The question is which of 12 crystals that contain titanium reaches a density of states near the Fermi level of 0.52 states/eV per atom, within 0.03 states/eV per atom. I compute the candidates one by one with PBEsol in VASP. I list below the mean nearest-neighbour distance of each candidate, as known from earlier calculations.

```
candidate,structure,mean nearest-neighbour distance (Å)
TiTa2W2C5,I4/mmm,2.143
Ti4Ge3C,Pm,2.204
TiAl3,Cmmm,2.731
TiW3,R-3m,2.718
ZrTiSe4,I-4m2,2.559
TiSnC2,R-3m,2.238
HfTiMo2Si4,Pm,2.507
Ti4TaC5,I4/mmm,2.133
TiNb3,P4/mmm,2.809
TiAl3,Cu3Au type,2.792
TiAlMoC,P-3m1,2.262
Ti2Mo3,C2/m,2.666
```

In earlier results for crystals that contain titanium, the density of states near the Fermi level mostly rises with the mean nearest-neighbour distance, so a larger mean nearest-neighbour distance points to a higher density of states near the Fermi level. I picked candidates on that basis.

The first candidate is TiNb3, with a density of states near the Fermi level of 1.68 states/eV per atom. That is too high, so I take a crystal with a smaller mean nearest-neighbour distance next: Ti4TaC5, with 2.133 Å. It gives 0.22 states/eV per atom. A linear estimate gives a mean nearest-neighbour distance of about 2.272 Å. The nearest remaining candidate is TiAlMoC with 2.262 Å, and its result is 0.31 states/eV per atom. Drawing a straight line through the last two results, I expect the target at a mean nearest-neighbour distance of about 2.563 Å. ZrTiSe4, with 2.559 Å, is nearest and gives 0.26 states/eV per atom. The result for ZrTiSe4 moved away from the target, against the rule of thumb, so the mean nearest-neighbour distance is not all that counts. I continue the search. Since the value is below the target, I choose TiAl3 (Cmmm), whose mean nearest-neighbour distance is larger at 2.731 Å. Its result is 0.55 states/eV per atom. It matches the target of 0.52 states/eV per atom, so the search ends with this crystal.